The biaxial strain in the (001) plane is sought at which TaNbSe8 (P422) has a density of 7.14 g/cm³, within 0.01 g/cm³, using calculations with PET-OMAD-S in UPET 0.3.1. Calculations are available only at -2.25, -1.5, -0.75 and 0 %.

The initial run at -1.5 % yields 7.04 g/cm³. The result is too low, and because stretching a crystal usually lowers its density, the search moves to -2.25 %, where the value is 7.14 g/cm³. The search thus ends after two runs, the target of 7.14 g/cm³ being met within the tolerance.